The goal was to identify which of 15 crystals that contain cobalt has a density of states near the Fermi level of 1.083 states/eV per atom to within 0.030 states/eV per atom. For this purpose, the density of states near the Fermi level was calculated with RPBE in GPAW, one candidate after another. Prior to these calculations, the crystal structures were relaxed with PBE.

As a guide to the search, the table below lists the mean atomic mass of each candidate, which is already known.

| candidate | structure | mean atomic mass (u) |
|---|---|---|
| AlCo | CsCl type | 42.96 |
| CoRh | WC type | 80.92 |
| CoCu2Pt | Cmmm | 95.28 |
| Co3Pd | P-6m2 | 70.80 |
| CoIrMo6 | Pm-3 | 103.36 |
| Co4GeP | P-6m2 | 56.56 |
| Co4SnP | P-6m2 | 64.24 |
| Fe2Co3Au3 | P-4m2 | 109.92 |
| CoRu2 | CdI2 type | 87.02 |
| Ga2Co3Ag3 | Pmmm | 79.98 |
| InCo2Cu | P3m1 | 74.06 |
| Fe4Co3Pt | P4/mmm | 74.41 |
| VCo2Si | Heusler | 49.22 |
| Co2RuSi6 | Immm | 43.05 |
| Fe4Co3Ni | P4/mmm | 57.36 |

Among crystals that contain cobalt, earlier results indicate that a higher mean atomic mass is mostly accompanied by a higher density of states near the Fermi level. This relation was used to select the next candidate. We began with Co3Pd, for which the calculation yields 1.009 states/eV per atom. As the value lies below the target, the search continued with Fe4Co3Pt, which has a higher mean atomic mass of 74.41 u and gives 0.848 states/eV per atom. The result for Fe4Co3Pt did not follow the expected trend and moved away from the target, a reminder that the mean atomic mass is not all that matters. The search went on from there. As the value lies below the target, the search continued with CoCu2Pt, which has a higher mean atomic mass of 95.28 u and gives 1.059 states/eV per atom. This candidate is accordingly the crystal in question, which brought the search to an end.